Biaxial strain in the (001) plane as a handle on the volume per atom of VCoSi (Pnma)

In this exercise, the biaxial strain in the (001) plane is varied until the volume per atom of VCoSi (Pnma) lies within 0.040 Å³ of 12.132 Å³. The volume per atom is calculated with PBEsol in the unnamed code. The settings that can be run are -3, -1.5, 0, +1.5 and +3 %, and nothing in between.

The first run, at 0 %, gives 11.667 Å³. So far the result is too low, and it is known that stretching a crystal usually gives it more volume. The search therefore continues with +3 % and obtains 12.114 Å³. With this, the result is within the tolerance and we stop after two runs.